Band gap of ZrGeO4 (I4_1/a) as a function of biaxial strain in the (001) plane

Target: band gap of ZrGeO4 (I4_1/a) equal to 5.56 eV (tolerance 0.04 eV). Varied: biaxial strain in the (001) plane. Method: HSE06, VASP. All structures had been relaxed beforehand using r2SCAN. The data set contains runs at 0, +1.5, +3 and +4.5 % and at no other settings.

Run 1: 0 %, result 5.80 eV.

After the first run, at a boundary setting, the value exceeded the target. The search continues on the one remaining side with +1.5 %, which yields 5.57 eV.

That lies within the tolerance, so no further runs are made.